**Picking one of the crystals of three elements by its minimum direct gap**

The question was which of 13 crystals of three elements had a minimum direct gap of 1.64 eV, within 0.07 eV. We calculated the minimum direct gap one candidate at a time, with PBEsol+D3(BJ) in VASP 6.6.1. The mean nearest-neighbour distance of every candidate was already known from earlier calculations. Here they are.

| candidate | structure | mean nearest-neighbour distance (Å) |
|---|---|---|
| GaBP2 | P-4m2 | 2.09 |
| LiBeP | P4/nmm | 2.29 |
| ZnGeAs2 | I-42d | 2.42 |
| In2TeSe | R3m | 2.72 |
| MgGeP2 | I-42d | 2.37 |
| CsPbI3 | cubic perovskite | 3.32 |
| GaAlSb2 | P-4m2 | 2.63 |
| MgZnO2 | R3m | 1.96 |
| SrSnO3 | I4/mcm | 2.15 |
| SrSnO3 | Imma | 2.13 |
| LiBeAs | P4/nmm | 2.38 |
| Al4As3P | Pmm2 | 2.40 |
| Zn5TeSe4 | I-4m2 | 2.44 |

For crystals of three elements, earlier data linked mean nearest-neighbour distance and minimum direct gap. A larger mean nearest-neighbour distance mostly came with a smaller minimum direct gap. That guided which candidate we tried. The search began with GaBP2, which gave 0.57 eV. The result was below the target. We chose MgZnO2, whose mean nearest-neighbour distance was smaller at 1.96 Å. It gave 1.65 eV. This was the one. It met the target of 1.64 eV, and the search ended after two runs.